# Finding the biaxial strain in the (001) plane that gives B2PN (P-4m2) a chosen volume per atom

What biaxial strain in the (001) plane gives B2PN (P-4m2) a volume per atom of 8.349 Å³, within 0.009 Å³? PET-MAD-S 1.6+D3(BJ) calculations in UPET 0.3.1 provide the answer. Calculations are available only at -1.5, -1, -0.5 and 0 %.

Starting at 0 %, the value is 8.526 Å³. The value so far is too high. Since stretching a crystal usually gives it more volume, the next setting is -0.5 %, which gives 8.465 Å³.

Through the last two results, a straight line meets the target at about -1.45 %, so the next run is at -1.5 %. It gives 8.345 Å³. That is close enough to 8.349 Å³. The search needed three runs in all.